Among 11 films with (001) faces, we look for one whose ionisation energy is 5.14 eV, allowing 0.20 eV. Each candidate's ionisation energy is calculated in turn using HSE06 in Quantum ESPRESSO. The calculations use crystal structures that had already been relaxed with another method, r2SCAN. Each candidate has already had its band gap calculated, and these earlier results are summarised below.

| candidate | crystal structure | film | band gap (eV) |
|---|---|---|---|
| CdCl2(001) | Pnnm | 3.9 Å | 4.677 |
| La3SiI5(001) | P-1 | 9.1 Å | 1.046 |
| NaHS(001) | P2_1/m | 11.6 Å | 4.305 |
| CaSO4(001) | Cmcm | 14.0 Å | 7.232 |
| SrS(001) | rock salt | 14.9 Å | 3.500 |
| CaBr2(001) | rutile | 6.6 Å | 5.043 |
| LiScO2(001) | P4_12_12 | 9.9 Å | 4.599 |
| MgNb2S4(001) | Pnnm | 6.7 Å | 0.554 |
| ZrTiO4(001) | P2_1 | 15.3 Å | 3.422 |
| SiO2(001) | rutile | 6.7 Å | 4.340 |
| BaO(001) | rock salt | 8.4 Å | 2.938 |

Earlier results for films with (001) faces show that those with a larger band gap mostly have a higher ionisation energy, and we use this to guide the choice of the next candidate.

The search starts with MgNb2S4(001), for which the result is 4.43 eV. The value is too low. A larger band gap should help, so we take BaO(001), whose band gap is 2.938 eV, and obtain 3.84 eV. Contrary to the rule of thumb, BaO(001) takes us further from the target. The band gap evidently does not decide everything, and we go on from here. Since the result is below the target, we turn to a crystal with a larger band gap, namely SiO2(001) (4.340 eV). It gives 8.01 eV. A straight line through the last two results puts the target at a band gap of about 3.375 eV. Of the candidates left, ZrTiO4(001) comes nearest with 3.422 eV, and it gives 4.69 eV. A linear estimate based on the last two results gives a band gap of about 3.546 eV, and SrS(001), with 3.500 eV, is closest among the remaining candidates. Its result is 5.14 eV. This crystal satisfies the target of 5.14 eV, which ends the search.